Runs with PET-OMat-S in UPET were used to locate the pressure at which the change in volume per atom of Ti3VSi4 (Pm) equals -5.866 % to within 0.400 %. The set of possible settings is fixed: 5, 10, 15 and 20 GPa.

The first run, at 15 GPa, gives -8.149 %. The result lies below the target, so a second point is needed to find the direction. At 5 GPa the value is -3.134 %. Linearly, the last two runs point to about 10.4 GPa. The nearest setting is 10 GPa, and the calculation there gives -5.807 %. This is close enough to -5.866 %, and the search ends after three runs.